To find a shear modulus of 28 GPa within 4 GPa among 14 crystals that contain strontium, the candidates are calculated one by one with r2SCAN in VASP.

For each candidate, the formation energy is known from earlier calculations and is given below.

```
candidate,formation energy (eV/atom)
Sr4H7F (P-43m),-1.088
Sr2Si (antifluorite),-0.458
Sr6BiSbN2 (Fm-3m),-1.114
Sr6Si2SO (C2/m),-1.285
SrSi2 (P4_332),-0.423
SrAlSiH (P3m1),-0.527
SrH2 (Pnma),-0.663
Sr3AsBr3 (Pm-3m),-2.192
BaSrNbAlO6 (F-43m),-3.308
Sr6SiGeO2 (P4/mmm),-1.541
SrPbO3 (Imma),-1.950
Cs3Sr (Cu3Au type),0.139
SrHfO3 (cubic perovskite),-3.719
Sr2LuFeO6 (Fm-3m),-2.757
```

For crystals that contain strontium, earlier results indicate that the formation energy and the shear modulus mostly move in opposite directions: a higher formation energy tends to accompany a smaller value of shear modulus. The choice of candidates follows this.

Starting with Sr6SiGeO2, the shear modulus is found to be 42 GPa. Because the result is too high, Sr4H7F is calculated next. Its formation energy of -1.088 eV/atom is higher, and it yields 28 GPa. With this result the search for a crystal matching 28 GPa is complete.